We look for the strain along [001] under uniaxial stress at which ZrHf3O8 (P-42m) has a band gap of 4.36 eV, within 0.02 eV, using PBEsol in the unnamed code. Only the settings -3, -2, -1 and 0 % are available for runs.

We start at -3 % and obtain 4.01 eV. An extreme setting was used first, and the result was too low. The remaining candidates all lie on one side of it. Next is -2 %, with a result of 4.15 eV. The step helped but did not go far enough. At -1 %, further along, the result is 4.28 eV. A straight line through the last two runs reaches the target at about -0.4 %. The nearest available setting is 0 %, which gives 4.37 eV. That is within the tolerance, which ends the search after four runs.